Suppose we need the formation energy of ScAl2Ga3N6 (Cm) to be -0.75 eV/atom, within 0.02 eV/atom. We find the share of Ga replaced by In that achieves this by calculating with PBEsol in VASP at one setting after another. The available settings are 0, 33.3, 66.7 and 100 %. Any answer therefore has to be one of these values.

We begin at 0 % and obtain -1.07 eV/atom. We started at the edge of the range of settings. That result was too low, which left only the settings on one side as candidates. Of these, 33.3 % came next, with a result of -0.94 eV/atom. Drawing a straight line through the last two results, we expect the target near 82 %. We take the closest setting we can, 66.7 %, and get -0.85 eV/atom. Since the last step helped but did not reach the target, we take 100 %, further along, and get -0.74 eV/atom. This result meets the target within the tolerance, so we stopped the search at this point. For exactly -0.75 eV/atom, interpolation between the runs points to roughly 97.0 %.